Searching crystals of space group R3m for a target effective electron mass

To find which of 17 crystals of space group R3m reaches an effective electron mass of 0.082 mₑ within 0.020 mₑ, calculations with r2SCAN in VASP are made candidate by candidate. Before these calculations, the structures were relaxed with another method, PBE.

The minimum direct gap of each candidate is known from earlier calculations and is listed below.

```
candidate   minimum direct gap (eV)
ZrHfPb2O6                       3.5
LuTlSeS                         2.7
Al2SbAs                         0.8
Zn4Te3Se                        1.1
Zn4CdS5                         2.0
Zn2Cd3SeS4                      1.1
CoCuSeO                         1.2
Al4AsP3                         2.6
Zr2Fe2AsI                       0.9
AlInAs2                         0.8
Mg2Zn3O5                        1.8
AlGaSbAs                        0.7
Zn4SnS5                         1.9
YSc2InN4                        2.0
MgZn4S5                         2.7
AlGa4P5                         2.1
Si3SnC4                         2.4
```

For crystals of space group R3m, earlier results indicate that the effective electron mass is mostly larger where the minimum direct gap is larger. The search uses this as a guide. The first candidate is LuTlSeS, and its effective electron mass comes out as 0.869 mₑ. Too high a result calls for a smaller minimum direct gap, and AlGaSbAs, with 0.7 eV, gives 0.096 mₑ. Since this is within the tolerance of the target value, this crystal is the one that was looked for, found after two runs.